The question was at which share of B replaced by Al the mean nearest-neighbour distance of BN (single layer) came to 1.447 Å, within 0.020 Å. This was answered by PBE+D3 calculations in CP2K 2026.2. The runs were limited to 0, 25, 50, 75 and 100 %. No other settings were possible.

A first calculation at 75 % gave 1.625 Å. Too high. With only one point the direction was not known, so a second run followed at 100 %, giving 1.802 Å. Fitting a straight line to the last two runs gave about 50 %. The closest setting on hand, 50 %, was run next and gave 1.540 Å. From a straight line through the last two points, the target lay at about 32 %. At 25 %, the nearest available setting, the result was 1.502 Å. Right direction, too short a step. Continued to 0 %: 1.452 Å. That met the target within the tolerance. The search was closed after five runs.

Runs, in the order made:

```
share replaced (%),mean nearest-neighbour distance (Å)
75,1.625
100,1.802
50,1.540
25,1.502
0,1.452
```